Dependence of the maximum zone-centre phonon frequency without LO shift of SiGe (P-6m2) on the biaxial strain in the (10-10) plane

The aim is to find the biaxial strain in the (10-10) plane at which the maximum zone-centre phonon frequency without LO shift of SiGe (P-6m2) reaches 443.7 cm⁻¹, within 2.0 cm⁻¹. Calculations with PBEsol in GPAW 26.7.0 are used to answer this. Calculations are available only at the settings -1.5, -0.75, 0, +0.75 and +1.5 %.

The search begins at 0 %, where the result is 460.7 cm⁻¹. This is too high. A single run does not show which way the setting should move, so a second run is made at -0.75 %. It gives 468.6 cm⁻¹.

The last two results, joined by a straight line, point to about +1.61 %. Since the nearest available setting is +1.5 %, the next run is made there. It gives 444.6 cm⁻¹. The target is met at +1.5 %, where the calculation gives 444.6 cm⁻¹. This took three runs.